The search covers 9 crystals of two elements for a maximum zone-centre phonon frequency without LO shift of 172.28 cm⁻¹ ± 5.00 cm⁻¹. Each candidate is calculated separately with rev-vdW-DF2 in CP2K. The candidates and their mean nearest-neighbour distances, from earlier calculations:

| candidate | structure | mean nearest-neighbour distance (Å) |
|---|---|---|
| AlAu2 | I4/mmm | 2.746 |
| Cd3Pd2 | P-3m1 | 2.765 |
| HfRh3 | Cu3Au type | 2.779 |
| YSn3 | Cu3Au type | 3.365 |
| CoGe | P2_13 | 2.377 |
| HfS3 | P2_1/m | 2.342 |
| GePb | wurtzite | 2.784 |
| GaRu | CsCl type | 2.622 |
| NbSe2 | R-3m | 2.621 |

Earlier results for crystals of two elements show that those with a larger mean nearest-neighbour distance mostly have a lower maximum zone-centre phonon frequency without LO shift. This guides the choice of the next candidate.

The search starts with HfRh3: maximum zone-centre phonon frequency without LO shift is 205.46 cm⁻¹. GePb follows, chosen for its larger mean nearest-neighbour distance of 2.784 Å. Result: 172.91 cm⁻¹. The target is met within the tolerance, and this crystal ends the search.